To find a crystal among 11 gallium-doped crystals with a maximum gap near the Fermi level of 1.69 eV (within 0.07 eV), I calculated candidates one at a time using GFN1-xTB in tblite 0.8.0. Earlier calculations give the distance to the site's neighbours of every candidate, listed below.

```
candidate  crystal structure                                                                defect  mean distance to neighbours (Å)
Si3SnC4                 P3m1  Ga-doped, +1.5% biaxial strain in the (0001) plane, cell of 32 atoms                            2.047
Si2GeC3                 P3m1                                            Ga-doped, cell of 24 atoms                            2.105
Si4Ge5Sn                  Cm                                            Ga-doped, cell of 30 atoms                            2.538
Si4GeC5                 P3m1                                            Ga-doped, cell of 40 atoms                            2.080
BP                  wurtzite                                            Ga-doped, cell of 36 atoms                            2.255
Si                  I4_1/amd     Ga-doped, +1% biaxial strain in the (001) plane, cell of 54 atoms                            2.501
TiO2                P4_2/mnm   Ga-doped, +1.2% biaxial strain in the (001) plane, cell of 24 atoms                            2.005
Si5SnC6                   Pm                                            Ga-doped, cell of 24 atoms                            2.082
BAs              zinc blende                                            Ga-doped, cell of 32 atoms                            2.295
SiC                     R-3m                                            Ga-doped, cell of 28 atoms                            2.127
SiGe             zinc blende                                            Ga-doped, cell of 32 atoms                            2.539
```

Among gallium-doped crystals, a larger distance to the site's neighbours mostly goes with a smaller maximum gap near the Fermi level, at least in earlier results. That is a useful guide here.

1. I began with Ga-doped SiC and got a maximum gap near the Fermi level of 0.78 eV.
2. To bring the value up, Ga-doped TiO2 is next, as its distance to the site's neighbours is smaller (2.005 Å). The result is 1.73 eV.

It falls within the tolerance, so the crystal has been found.